Which of the 16 crystals that contain strontium has a volume per atom of 35.438 Å³, give or take 1.000 Å³? I checked one candidate at a time with PBEsol calculations in Quantum ESPRESSO.

Here are the known values of the mean atomic mass for all the candidates.

| candidate | mean atomic mass (u) |
|---|---|
| Sr2NbBiO6 (P4/mmm) | 57 |
| Na2SrSnS4 (I-42m) | 48 |
| Sr2HN (R-3m) | 48 |
| Sr2Bi (I4/mmm) | 128 |
| Sr2IrO4 (I4/mmm) | 62 |
| SrCaScIrO6 (F-43m) | 46 |
| BaSr2Hg3 (P-3m1) | 152 |
| SrLi (CsCl type) | 47 |
| Sr2Ti2Bi2OF2 (I4/mmm) | 83 |
| Sr3NbInO7 (I4mm) | 49 |
| Sr3CaTe4 (Pm-3m) | 102 |
| BaSrSn (half-Heusler) | 115 |
| Sr2ZrHfO6 (P4/mbm) | 54 |
| Sr2VAlO6 (P4/mmm) | 35 |
| SrCaFe4As4 (Cmmm) | 65 |
| BaSr3O8 (Immm) | 44 |

To choose, I relied on what earlier results show for crystals that contain strontium: where the mean atomic mass is higher, the volume per atom is mostly larger too.

Na2SrSnS4 came first and gave 24.914 Å³.

To bring the value up, I chose Sr2Ti2Bi2OF2, with a higher mean atomic mass of 83 u, and it gave 19.798 Å³.

Contrary to the rule of thumb, Sr2Ti2Bi2OF2 ended up further from the target, so other things besides the mean atomic mass matter too. With the result too low, Sr2Bi came next because of its higher mean atomic mass (128 u). It gave 37.736 Å³.

Going by a straight line through the last two results, a mean atomic mass of about 122 u should hit the target. That made BaSrSn, with 115 u, the next choice, and it gave 44.594 Å³.

That moved away from the target. So for BaSrSn the mean atomic mass alone doesn't decide it. Since the result was too high, I moved to a crystal with a lower mean atomic mass, Sr3CaTe4 (102 u), and got 34.916 Å³.

Since this is within the tolerance, this crystal is the answer, found after five runs.